Among 13 crystals of three elements, one with a minimum direct gap of 2.19 eV within 0.20 eV is sought. Each candidate is calculated separately using rSCAN in VASP. The table below lists the volume per atom of each candidate, taken from earlier calculations.

| candidate | volume per atom (Å³) |
|---|---|
| La2SO2 (P-3m1) | 19.7 |
| YHO2 (Pnma) | 11.9 |
| NaSbTe2 (R-3m) | 31.8 |
| K2PtBr6 (P4/mnc) | 30.7 |
| Al3GaP4 (P-43m) | 20.4 |
| AlSbO4 (P3_221) | 15.3 |
| Hf2TiO6 (Immm) | 10.1 |
| Al4As3P (Cm) | 22.2 |
| In4As3P (Amm2) | 27.8 |
| ScNbO4 (P-4m2) | 10.5 |
| LaLuO3 (P3m1) | 14.4 |
| SiCO4 (P2_1) | 10.5 |
| NaTlCl3 (Fm-3m) | 33.7 |

For crystals of three elements, earlier results indicate that the minimum direct gap is mostly smaller when the volume per atom is larger. This rule guided the next choice. The first calculation is for NaTlCl3 and gives 1.68 eV. The value is below the target, and NaSbTe2, with a smaller volume per atom of 31.8 Å³, is tried next. It gives 1.25 eV. For NaSbTe2, the result moved away from the target despite the rule of thumb. This indicates that volume per atom alone is not decisive. Since the value is too low, the next candidate should have a smaller volume per atom. K2PtBr6 (30.7 Å³) is chosen and gives 1.58 eV. Because the result is too low, In4As3P is calculated next, as its volume per atom of 27.8 Å³ is smaller. It gives 0.24 eV. The value for In4As3P is further from the target than expected from its volume per atom, which shows that volume per atom is not all that counts. Because the result is too low, La2SO2 is calculated next, as its volume per atom of 19.7 Å³ is smaller. It gives 3.57 eV. From the last two results, a linear estimate gives roughly 23.1 Å³ for the volume per atom. The candidate left that comes nearest is Al4As3P (22.2 Å³). It gives 2.07 eV. The result matches the target of 2.19 eV, so this is the crystal sought. The search took six runs.